This search determines the pressure that gives TiWCN (R3m) a lattice parameter a of 3.0027 Å within 0.0020 Å. Each run is a WC calculation in SIESTA. Results can be obtained for 0, 3, 6 and 12 GPa, and for no setting in between or beyond.

The first run, at 0 GPa, gives 3.0381 Å. The next run uses 3 GPa and gives 3.0284 Å. It was chosen because the value so far is too high and pressure usually shortens the lattice parameters. From a straight line through the two latest points, the target lies at about 10.9 GPa. At 12 GPa, the nearest setting, the result is 3.0030 Å. The result lies close enough to the target of 3.0027 Å, so no further run is needed.